Which of 9 crystals that contain germanium reaches a Fermi velocity of 4.645 ×10⁵ m/s, within 0.100 ×10⁵ m/s? Candidates are calculated one after another with LDA in SIESTA. The calculations used structures previously relaxed with PBE.

Each candidate's mean atomic mass is known in advance:

| candidate | mean atomic mass (u) |
|---|---|
| NbAuGeC (R3m) | 94 |
| HfTiGe2 (Amm2) | 93 |
| GePb (I-4m2) | 140 |
| CoPdSiGe (P4mm) | 67 |
| NbInGeC (R3m) | 73 |
| WSiGe (I4mm) | 95 |
| Ti2SiGe (C2/m) | 49 |
| SiGeSn2 (P3m1) | 85 |
| NiPdGe2 (Pmm2) | 78 |

Earlier results for crystals that contain germanium show that those with a higher mean atomic mass mostly have a higher Fermi velocity. This guides the choice of the next candidate.

First run: SiGeSn2, giving 4.235 ×10⁵ m/s.

The value is too low. HfTiGe2, whose mean atomic mass is higher at 93 u, gives 4.091 ×10⁵ m/s.

HfTiGe2 shifted the value the wrong way. Mean atomic mass does not account for everything here. To raise the value, WSiGe (mean atomic mass 95 u, so higher) is tried: 4.700 ×10⁵ m/s.

The target is met within the tolerance, and this crystal ends the search.